### Crystals that contain aluminium: screening by minimum direct gap

Goal: find, among 13 crystals that contain aluminium, a crystal whose minimum direct gap is 1.49 eV within 0.09 eV. Calculations use PBEsol in the unnamed plane-wave code, one candidate at a time.

Earlier calculations already give the formation energy of every candidate, listed below.

| candidate | structure | formation energy (eV/atom) |
|---|---|---|
| AlGa2N3 | Imm2 | -0.870 |
| SrTiAl2O6 | I-42m | -2.897 |
| Al3In3Sb5As | Pmm2 | -0.111 |
| Sr2TaAlO6 | Fm-3m | -3.171 |
| Sc5AlN6 | P-6m2 | -1.782 |
| AlBP2 | P-4m2 | -0.251 |
| Sc3AlGaN5 | Cm | -1.473 |
| AlAuTe2 | I-42d | -0.233 |
| Al4CdAs4Se | R3m | -0.457 |
| Al2In3Sb5 | Imm2 | -0.089 |
| ScAl2InN4 | P-42m | -1.081 |
| AlGaAg2O4 | R-3m | -1.651 |
| NaMgAlO3 | C2/c | -2.321 |

For crystals that contain aluminium, past results show a higher formation energy usually together with a smaller minimum direct gap. Candidates are picked accordingly.

First candidate: ScAl2InN4, with a minimum direct gap of 2.61 eV. Too high. Next is Al2In3Sb5, which has a higher formation energy (-0.089 eV/atom), giving 0.31 eV. The linear estimate from the last two results is a formation energy of about -0.598 eV/atom. Of the crystals left, Al4CdAs4Se, at -0.457 eV/atom, is nearest, and it gives 1.44 eV. Found it. This crystal meets the tolerance after three runs.